Goal: the biaxial strain in the (100) plane at which the mean nearest-neighbour distance of Ba3TiSn2O9 (P4/mmm) reaches 2.1760 Å, within 0.0020 Å. Calculations with rigid-ion Morse in LAMMPS answer this. The available settings are limited to -1.6, -0.8, 0, +0.8 and +1.6 %.

We start at -0.8 % and obtain 2.1806 Å. So far the result is too high, and stretching a crystal usually moves its atoms apart. The search therefore moves to -1.6 %, giving 2.1694 Å. Outcome: no suitable setting. The results for the neighbours -1.6 % and -0.8 % enclose 2.1760 Å, both outside the tolerance. -0.8 % is closest, giving 2.1806 Å. The line through both results meets the target at roughly -1.13 %.